The goal is a mean nearest-neighbour distance of 2.5977 Å for NbW7 (P-4m2), within 0.0004 Å. We change the strain along [100] under uniaxial stress and calculate the mean nearest-neighbour distance with PBEsol, using Quantum ESPRESSO. Only the settings -0.8, 0, +0.8 and +1.6 % can be used for the runs.

We start at 0 %. The result is 2.5946 Å.

The current value is too low. Because stretching a crystal usually moves its atoms apart, the next setting is +0.8 %. This run gives 2.5969 Å.

Right direction, too small a step. We continue to +1.6 %. The result is 2.5987 Å.

The search ends without a match. The results for +0.8 % and +1.6 % enclose 2.5977 Å, but both miss the tolerance. We report +0.8 %, which gives 2.5969 Å. A straight line between the two points gives roughly +1.16 %.